## Finding a target ionisation energy among films with (100) faces

Among 10 films with (100) faces, which one comes to an ionisation energy of 4.98 eV, within 0.10 eV? To find out, r2SCAN+rVV10 calculations are run in VASP, one crystal at a time. Before these calculations, the structures had been relaxed with r2SCAN. Earlier calculations give the following values of band gap for the candidates.

| candidate | crystal structure | film | band gap (eV) |
|---|---|---|---|
| SiGe3(100) | C2/m | 19.5 Å, H-capped | 0.91 |
| Ga2InSb3(100) | I-4m2 | 8.8 Å | 0.69 |
| SiC(100) | Pmma | 9.0 Å | 0.32 |
| Ge2Sn(100) | C2/m | 18.9 Å, H-capped | 0.21 |
| TiO2(100) | rutile | 11.5 Å | 2.46 |
| ZrS2(100) | Pca2_1 | 12.8 Å | 1.47 |
| Cd5TeSe2S2(100) | I-4m2 | 8.6 Å | 1.50 |
| Al2O3(100) | C2/m | 22.9 Å | 5.16 |
| MgHg2Te3(100) | I-4m2 | 9.2 Å | 1.28 |
| AlInAsP(100) | Pmn2_1 | 8.2 Å | 1.70 |

The choice is guided by a trend seen earlier for films with (100) faces. Those with a larger band gap mostly show a higher ionisation energy. For Ge2Sn(100), the first candidate, the result is 4.35 eV. Below the target. Next is SiGe3(100), with a band gap of 0.91 eV, which is larger. The calculation gives 4.52 eV. A linear estimate through the last two points gives a band gap of about 2.80 eV. The remaining crystal closest to that is TiO2(100), at 2.46 eV. It comes out at 7.98 eV. Through the last two results a straight line suggests a band gap near 1.12 eV. MgHg2Te3(100), at 1.28 eV, is the nearest of the remaining candidates and gives 5.43 eV. The runs are finished, with no crystal reaching the target. The search rule and the results collected so far suggest a band gap between 0.91 eV and 1.28 eV. Among the candidates not yet tried, none falls between these two values. The best result came from MgHg2Te3(100), at 5.43 eV.